Among 10 crystals of three elements, the search is for a crystal with a mean nearest-neighbour distance of 2.4116 Å, allowing 0.0300 Å. Each candidate's mean nearest-neighbour distance is computed in turn with r2SCAN+D3(BJ) in VASP 6.6.1. For each candidate, the mean atomic mass is available in advance, as shown here.

```
candidate        mean atomic mass (u)
ZnSiO3 (R3m)                       28
BeCu3S4 (P-43m)                    41
Bi2Se2S (R-3m)                    122
ReMoS4 (Pm)                        68
Pt8TeSe7 (R3m)                    140
In4Te3S3 (C2/m)                    94
GaB3N4 (Imm2)                      20
KBiO2 (R-3m)                       70
InAlSb2 (P3m1)                     96
AlSb2P3 (I-4m2)                    61
```

For crystals of three elements, earlier work suggests a general tendency: where the mean atomic mass is higher, the mean nearest-neighbour distance is mostly larger as well. The search makes use of this. The search starts with InAlSb2, which gives 2.7061 Å. The result exceeds the target, and the search turns to a lower mean atomic mass. The choice is KBiO2, at 70 u, which yields 2.5065 Å. A linear estimate from the last two results gives a mean atomic mass of about 58 u. AlSb2P3 is nearest among those left. Its mean atomic mass is 61 u, and it gives 2.5010 Å. The last result lies above the target, which points to a crystal with a lower mean atomic mass. BeCu3S4, at 41 u, produces 2.1351 Å. The results gathered so far, read alongside the guiding rule, place the mean atomic mass of the sought crystal somewhere between 41 u and 61 u. No untested candidate sits within those bounds, and so the search ends here. The closest value came from AlSb2P3, with 2.5010 Å.